Calculations with PBE in VASP 6.6.1 are made for one candidate at a time, to find which of 13 crystals of space group R3 has a band gap of 4.4 eV within 0.2 eV.

The candidates are listed below together with their formation energy, taken from earlier calculations.

| candidate | formation energy (eV/atom) |
|---|---|
| Hf2FeCuO6 | -2.3380 |
| LiNbWO6 | -2.4027 |
| TiZn2GeO6 | -1.9466 |
| Mn2BiAsO6 | -1.3916 |
| Li2SnTeO6 | -1.5678 |
| LaAl2SbO6 | -2.6745 |
| LaY2ScO6 | -3.5075 |
| ScCuSn2O6 | -1.8315 |
| ScAlGaBiO6 | -2.3142 |
| Li2PbTeO6 | -1.3307 |
| Li2GeTeO6 | -1.5328 |
| Ag5AuCl6 | -0.3721 |
| KTa2HO6 | -2.2484 |

Among crystals of space group R3, a smaller band gap is mostly seen where the formation energy is higher, according to earlier results. This guides the selection.

The first candidate is Li2SnTeO6, for which a band gap of 1.8 eV is obtained. The value lies below the target. The next candidate, LaAl2SbO6, has a lower formation energy (-2.6745 eV/atom) and yields 3.2 eV. The result falls short of the target, and a candidate with a lower formation energy is therefore chosen, namely LaY2ScO6 (-3.5075 eV/atom). It yields 4.3 eV. With this result, the search is concluded. This crystal meets the target.